## Crystals with the rock-salt structure: selection by band gap

Goal: a band gap of 6.32 eV, within 0.30 eV, among 16 crystals with the rock-salt structure. Method HSE06+D3(BJ), program VASP 6.6.1, one crystal per run. Crystal structures were relaxed with PBEsol before these calculations.

Mean atomic mass of each candidate, already known:

```
candidate  mean atomic mass (u)
CsCl                       84.2
RbCl                       60.5
SrS                        59.8
SrTe                      107.6
MgSe                       51.6
LiF                        13.0
AlN                        20.5
GaSb                       95.7
NaF                        21.0
CdS                        72.2
BeTe                       68.3
LiCl                       21.2
CaS                        36.1
AlSb                       74.4
CaO                        28.0
BaSe                      108.2
```

Among crystals with the rock-salt structure, those with a higher mean atomic mass have mostly had a smaller band gap in earlier results, so the search uses mean atomic mass as a guide.

First candidate: LiF. Band gap: 11.56 eV.

Above target, so higher mean atomic mass next: RbCl, mean atomic mass 60.5 u, gives 6.38 eV.

This is the crystal sought. Search closed.